We want the pressure at which the change in volume per atom of MnS (wurtzite) comes to -9.1 %, give or take 1.0 %, and we are finding it with PBEsol in GPAW. We can carry out the calculations at 1.5, 3, 4.5 and 6 GPa, and at no other settings.

The first run, at 6 GPa, gives -42.2 %. A value that is too low from the very end of the range narrows things down to one side. Our next run therefore used 3 GPa, and it returned -6.6 %. With the target somewhere between the runs at 3 GPa and 6 GPa, we picked 4.5 GPa, which lies between them. It comes out at -9.3 %. This meets the target of -9.1 % within the tolerance, and the search is finished.